Question: what biaxial strain in the (001) plane gives Mn3SnC (Pm-3m) a net spin moment per atom of 0.664 μB, within 0.005 μB? The runs below use PBEsol as implemented in FLEUR MaX-R8.1. All calculations start from structures relaxed with PBE. Available settings: -2, -1, 0, +1 and +2 %. Calculations at other settings are not possible.

My first run is at 0 %. It gives 0.654 μB.

Too low so far. I probe +1 % to see which way the value moves, and obtain 0.678 μB.

I stop here without a hit. The target, 0.664 μB, falls between the results for the adjacent settings 0 % and +1 %, and neither result is close enough. I record 0 % as the closest, with 0.654 μB, and a linear estimate of about +0.4 % for the point where 0.664 μB would be reached.